The aim of this search is the pressure that brings the band gap of Al4SbAsP2 (Pmm2) to 0.439 eV within 0.020 eV. All runs use PBEsol in GPAW 26.7.0. For this question I am limited to the settings 0, 2, 4 and 8 GPa, and I cannot place runs between them.

I started at 0 GPa, which gives 0.476 eV.

Since the first value, taken at one end of the available settings, was too high, the remaining candidates all lie on a single side. Next comes 2 GPa, and it gives 0.395 eV.

The search stops here without success. Between the neighbouring settings 0 GPa and 2 GPa, the result passes the target of 0.439 eV, but neither of them comes within the tolerance. Of the two, 0 GPa is closer, giving 0.476 eV. Linear interpolation between their results puts the target at about 0.9 GPa.